For InP (zinc blende), the strain along [111] under uniaxial stress is varied until the minimum optical phonon frequency reaches 311.9 cm⁻¹ within 0.5 cm⁻¹. All runs use LDA in SIESTA 5.4.2. Calculations can be performed at -2, -1, +1 and +2 % only.

The initial run is made at -1 % and gives 310.8 cm⁻¹.

The result lies below the target. To find the direction, a second run at -2 % is needed, and it gives 312.1 cm⁻¹. With this result inside the tolerance, the workflow finishes after two runs.